# Finding the strain along [001] under uniaxial stress that gives TiO2 (Pbcn) the desired minimum direct gap

The search described below seeks the strain along [001] under uniaxial stress at which TiO2 (Pbcn) has a minimum direct gap of 2.69 eV, within 0.01 eV, with every run done with LDA in GPAW 26.7.0. Runs are available at -1, -0.5, 0, +0.5 and +1 % and at no other settings, which means the setting in question can only be one of these.

The search begins at 0 %, where the result is 2.72 eV. This is too high, and since one run alone does not show which way to go, a second run is made at −0.5 %, giving 2.74 eV.

Having gone the wrong way, the search continues on the other side, at +1 %, with a result of 2.65 eV. From a straight line through the last two runs, the target should be reached at about +0.33 %. The next run is therefore made at +0.5 %, the nearest setting available, and gives 2.69 eV. This satisfies the tolerance, and the search is complete.

The table below lists every run described above, in the order in which it was carried out.

| strain (%) | minimum direct gap (eV) |
|---|---|
| 0 | 2.72 |
| −0.5 | 2.74 |
| 1 | 2.65 |
| 0.5 | 2.69 |